This page records a search for the biaxial strain in the (001) plane at which the effective hole mass of HfTiO4 (Cmmm) comes to 2.120 mₑ, with a tolerance of 0.030 mₑ. All runs use PBEsol in Quantum ESPRESSO. The runs are restricted to -1.6, -0.8, 0, +0.8 and +1.6 %. No other settings can be used.

A first calculation at 0 % yields 1.988 mₑ. The value is too low, but one run alone does not tell us which way to move. A second run at +0.8 % gives 2.131 mₑ. This meets the target of 2.120 mₑ within the tolerance, so no further runs are needed. Between the runs, the value would be exactly 2.120 mₑ at about +0.738 %, by interpolation.